The aim is to find, among 13 crystals of space group R3m that contain oxygen, one whose minimum direct gap is 5.30 eV within 0.10 eV. Candidates are done one at a time, with HSE06 in the unnamed plane-wave code. The geometries come from an earlier relaxation with r2SCAN. For all candidates the mean atomic mass is known in advance.

```json
[
  {"candidate": "ZnO", "mean atomic mass (u)": 40.69},
  {"candidate": "Lu2O3", "mean atomic mass (u)": 79.59},
  {"candidate": "Al2O3", "mean atomic mass (u)": 20.39},
  {"candidate": "InGaZnO4", "mean atomic mass (u)": 44.85},
  {"candidate": "KLiTa2O6", "mean atomic mass (u)": 50.39},
  {"candidate": "Sc2O3", "mean atomic mass (u)": 27.58},
  {"candidate": "Y2O3", "mean atomic mass (u)": 45.16},
  {"candidate": "Ga2O3", "mean atomic mass (u)": 37.49},
  {"candidate": "ZrHf2TiO8", "mean atomic mass (u)": 52.01},
  {"candidate": "KLiNb2O6", "mean atomic mass (u)": 32.78},
  {"candidate": "MgGaInO4", "mean atomic mass (u)": 38.98},
  {"candidate": "In2O3", "mean atomic mass (u)": 55.53},
  {"candidate": "KNbO3", "mean atomic mass (u)": 36.00}
]
```

The candidates are crystals of space group R3m that contain oxygen. In earlier results for such crystals, a higher mean atomic mass mostly went with a smaller minimum direct gap. This rule guides the search.

The first calculation, for KNbO3, gives 4.63 eV. The result is below the target, so a crystal with a lower mean atomic mass comes next. This is Sc2O3, with 27.58 u. Its result is 5.28 eV. This is the crystal sought. The search took two runs.